Calculations with GFN1-xTB in tblite are made, candidate by candidate, to find which of 11 crystals that contain sulfur reaches a minimum direct gap of 0.6 eV within 0.1 eV. The volume per atom of each candidate is known from earlier calculations and is listed below.

| candidate | structure | volume per atom (Å³) |
|---|---|---|
| W2Mo2SeS7 | P3m1 | 17.5 |
| W4Se7S | Pm | 18.6 |
| W2Se3S | P3m1 | 18.3 |
| TiS2 | Fd-3m | 18.8 |
| HfW3Se4S4 | P-6m2 | 18.9 |
| WMoS4 | Pm | 17.2 |
| HfW3S8 | P-6m2 | 18.1 |
| W4SeS7 | Cm | 17.3 |
| W3MoSe2S6 | P3m1 | 17.5 |
| W4TeS7 | Cm | 17.4 |
| W3SeS5 | Cm | 17.2 |

Earlier results for crystals that contain sulfur show that those with a larger volume per atom mostly have a smaller minimum direct gap. For crystals that contain sulfur, this is used to guide the choice.

The minimum direct gap of W2Se3S, taken first, comes out as 1.7 eV.

With the result too high, HfW3Se4S4 is calculated next, as its volume per atom of 18.9 Å³ is larger. The value obtained is 0.6 eV.

This crystal is therefore the one sought, and the search ends after two runs.